### A crystal with a set Young's modulus, sought among crystals of space group Cm that contain phosphorus

Among 12 crystals of space group Cm that contain phosphorus, one with a Young's modulus of 92.73 GPa, within 4.00 GPa, is to be found. Candidates are calculated one at a time with PET-MAD-S 1.6 in UPET 0.3.1. Earlier calculations give the following values of formation energy for the candidates.

| candidate | formation energy (eV/atom) |
|---|---|
| AlGa4SbP4 | -0.4692 |
| AlGa2P2N | -0.5552 |
| AlGaInP3 | -0.5331 |
| Al3Ga2InPN5 | -0.7460 |
| GaIn4BAs3P3 | -0.2582 |
| Al6GaInAs2P6 | -0.6227 |
| Al2In4SbP5 | -0.3808 |
| In4SbAsP2 | -0.3038 |
| AlGaIn3P5 | -0.4587 |
| AlGa2AsP2 | -0.5574 |
| Al3In2Sb2P3 | -0.3818 |
| GaIn2Sb2P | -0.2638 |

The choice was guided by earlier results for crystals of space group Cm that contain phosphorus: where the formation energy is higher, the Young's modulus is mostly lower.

The search starts with GaIn2Sb2P, for which a Young's modulus of 69.42 GPa is obtained. The result is too low, so a crystal with a lower formation energy is taken next: Al3In2Sb2P3, with -0.3818 eV/atom. It gives 80.09 GPa. From a straight line through the two latest results, a formation energy of about -0.5216 eV/atom is expected to meet the target. AlGaInP3, with -0.5331 eV/atom, is nearest among the remaining ones. Result: 104.05 GPa. A straight line through the last two results puts the target at a formation energy of about -0.4616 eV/atom. Of those left, AlGaIn3P5 comes nearest (-0.4587 eV/atom) and gives 94.00 GPa. The crystal sought has been found.